GeSnSe2 (Pmn2_1): the share of Se replaced by Te needed for a target density

This search finds the share of Se replaced by Te that gives GeSnSe2 (Pmn2_1) a density of 6.400 g/cm³, within 0.030 g/cm³. Each run is an LDA calculation in SIESTA. Calculations are available only at 0, 25, 50, 75 and 100 %.

The first run, at 0 %, gives 6.036 g/cm³. Since the first run sat at the edge of the available settings and fell short of the target, the search can move in one direction only. 50 % comes next and yields 6.254 g/cm³. Drawing a straight line through the last two points puts the target near 83 %. At 75 %, the nearest available setting, the value is 6.395 g/cm³. That result meets the target of 6.400 g/cm³ within the tolerance. The search stops after three runs.